## Crystals that contain silver: screening by density

10 crystals that contain silver. Looking for a density of 10.2 g/cm³ (within 0.3 g/cm³). One calculation per candidate, PBEsol in VASP. Mean atomic mass is already known for every candidate. Listed below.

```
candidate   structure  mean atomic mass (u)
GaCuAg           P3m1                 80.38
BaAg2Pb          R-3m                140.07
Lu4Ag2AuRu       R-3m                151.71
AgMo3            P2/m                 98.93
ZnAg3        P6_3/mmc                 97.25
ZnAg            Fd-3m                 86.62
AgSi2P3            Cm                 42.83
TaAg        CsCl type                144.41
Ag2HgSnS4        Ama2                 82.91
Ga2Cd4AgIr        R3m                111.15
```

For crystals that contain silver, a higher mean atomic mass mostly goes with a higher density. That is from earlier results. We use it to pick the next candidate.

Began with TaAg, which gives 13.9 g/cm³. The value is too high. With a lower mean atomic mass of 98.93 u, AgMo3 is next and gives 10.5 g/cm³. That matches the target of 10.2 g/cm³. This is the crystal we looked for.